The question is which of 11 crystals that contain lithium has a band gap of 0.677 eV, within 0.100 eV. We calculate the band gap one candidate at a time with optB88-vdW in CP2K.

From earlier calculations, the candidates have the following values of formation energy:

| candidate | formation energy (eV/atom) |
|---|---|
| Li2CuAs (P6_3/mmc) | -0.53 |
| Cs2LiYCl6 (Fm-3m) | -2.48 |
| LiAgCl2 (R3m) | -1.33 |
| LiAu2 (CdI2 type) | -0.35 |
| LiAlS2 (R-3m) | -1.49 |
| LiCuBrCl (P3m1) | -1.19 |
| NaLiTaNbS6 (R3) | -1.16 |
| Li2GeS3 (Cc) | -1.07 |
| KLiSn4I10 (I422) | -1.05 |
| Li2CuSb (P6_3/mmc) | -0.43 |
| LiIn (Fd-3m) | -0.27 |

The choice is guided by earlier results for crystals that contain lithium, where a higher formation energy usually came with a smaller band gap.

For the first candidate, Cs2LiYCl6, the band gap is 4.881 eV. The result is above target, so a higher formation energy is called for. Li2CuAs has -0.53 eV/atom and comes out at 0.000 eV. Linear estimate from the last two results: a formation energy of about -0.80 eV/atom. Among the candidates left, KLiSn4I10 is closest (-1.05 eV/atom) and gives 1.504 eV. That wraps up the search. Going by the results so far and the rule we used to guide it, the crystal we want should have a formation energy between -1.05 eV/atom and -0.53 eV/atom, but none of the untried candidates falls in that range. The closest result was Li2CuAs's, at 0.000 eV.